# The pressure that brings CS2 (rutile) to the wanted minimum direct gap

For CS2 (rutile), I look for the pressure at which the minimum direct gap comes to 3.46 eV, within 0.02 eV, using MGGAC in VASP 6.6.1. The structures come from an earlier relaxation with r2SCAN+rVV10, not with the method used here. Keep in mind that the setup allows 0, 0.5, 1, 1.5 and 2 GPa and nothing else.

The first run, at 1.5 GPa, gives 3.11 eV.

That is too low, and one run does not tell me which way to go, so I make a second run at 2 GPa. It gives 3.03 eV.

The last step goes the wrong way, so I try 1 GPa, on the other side. It gives 3.20 eV.

Drawing a straight line through the last two results, I expect the target near -0.53 GPa. I run the nearest available setting, 0 GPa, and get 3.47 eV.

This lies within the tolerance, so I stop the search.